Which of 12 films that contain germanium reaches a minimum direct gap of 2.69 eV, within 0.10 eV, is settled by calculation. With PBEsol in VASP 6.6.1, the candidates are treated one at a time.

Previous calculations provide the mean nearest-neighbour distance for all candidates. They are shown in the table that follows.

| candidate | crystal structure | film | mean nearest-neighbour distance (Å) |
|---|---|---|---|
| SiGeO4(001) | P2_1/c | 4.7 Å | 1.66 |
| Si2GeSnC2(010) | Cm | 6.9 Å | 1.97 |
| TiGeO4(100) | I-4m2 | 5.6 Å | 1.83 |
| Si4GeC(010) | Cm | 3.6 Å | 1.98 |
| SiGeN2O(001) | P2_1 | 9.6 Å | 1.70 |
| Ge4F(111) | – | 13 Å, H-capped, F at the surface | 2.17 |
| MgTi2GeO6(0001) | – | 9 Å, Ge at the surface | 1.90 |
| Li2ZnGeO4(010) | C2/m | 5.8 Å | 1.87 |
| CdCu2GeSe4(100) | I-42m | 8.6 Å | 2.35 |
| Ge3Sn2O10(001) | – | 7 Å, Sn at the surface | 1.91 |
| Ga2SiGeO7(010) | Cm | 8.2 Å | 1.73 |
| CdGeSnO4(010) | – | 10 Å, Ge at the surface | 2.07 |

Within films that contain germanium, earlier results show a larger mean nearest-neighbour distance mostly paired with a smaller minimum direct gap, and this is what guides the choice here.

First we calculate SiGeO4(001), which gives 4.26 eV. To bring the value down, we move to a larger mean nearest-neighbour distance and take MgTi2GeO6(0001), at 1.90 Å. The calculation gives 2.65 eV. This crystal satisfies the search, which ends here after two runs.